Identifying a crystal with a prescribed electron affinity among films that contain copper

This section searches 13 films that contain copper for one whose electron affinity equals 4.701 eV, allowing a deviation of 0.100 eV. Each candidate is calculated separately in VASP 6.6.1 with HSEsol. The calculations were performed on crystal structures that had first been relaxed with PBEsol.

The band gap of each candidate is known from earlier calculations and is listed in the following table.

| candidate | crystal structure | film | band gap (eV) |
|---|---|---|---|
| AlGaCu2O4(001) | Pnnm | 5.8 Å | 2.57 |
| TlCuSe2(110) | I-42d | 6.2 Å | 0.89 |
| LuCuS2(11-20) | P3m1 | 7.6 Å | 2.74 |
| ScCuS2(11-20) | P3m1 | 7.4 Å | 2.45 |
| InCuSe2(110) | I-42d | 8.2 Å | 1.53 |
| CuScO2(11-20) | – | 10 Å, Sc at the surface | 3.57 |
| LiCuBr2(100) | Pmn2_1 | 8.0 Å | 3.70 |
| Sc2AlCu3O6(11-20) | – | 10 Å, Al at the surface | 3.59 |
| LuCuIN(11-20) | P3m1 | 7.4 Å | 2.38 |
| GaCuSe2(110) | I-42d | 4.0 Å | 2.81 |
| CrCuS2(11-20) | R3m | 6.9 Å | 0.75 |
| CuAgO(100) | P4_322 | 8.8 Å | 0.67 |
| YSc2Cu3O6(11-20) | – | 10 Å, Y at the surface | 2.89 |

Earlier results for films that contain copper show that those with a larger band gap mostly have a smaller electron affinity. This tendency guides the choice of candidates here.

The search begins with CrCuS2(11-20), for which the calculation gives 4.954 eV. The result is above the target, which points to a crystal with a larger band gap. For TlCuSe2(110), with a band gap of 0.89 eV, the value obtained is 4.678 eV. As this value is within the tolerance of the target, the search is concluded, and this crystal is the one sought.